Our task is to find the share of Zn replaced by Cd for which the mean nearest-neighbour distance of Zn2SeS (Pmn2_1) comes to 2.4300 Å, allowing a deviation of 0.0100 Å. The calculations are done with PBEsol in VASP 6.6.1. Keep in mind that the search is limited to the settings 0, 25, 50, 75 and 100 %, because runs can only be carried out at these.

We begin at 100 % and obtain 2.5513 Å.

With the starting setting at one extreme and its result too high, the remaining options all lay in one direction. Following that direction, 50 % was run next and gave 2.4087 Å.

With the target between the values found at 50 % and 100 %, 75 % is a sensible next choice, as it lies between them. It yields 2.4640 Å.

We were not able to reach the target within the tolerance. It lies between the results for 50 % and 75 %, two neighbouring settings, and no setting exists between them. The best we can report is 50 %, with 2.4087 Å. A linear estimate places the target of 2.4300 Å at about 60 %.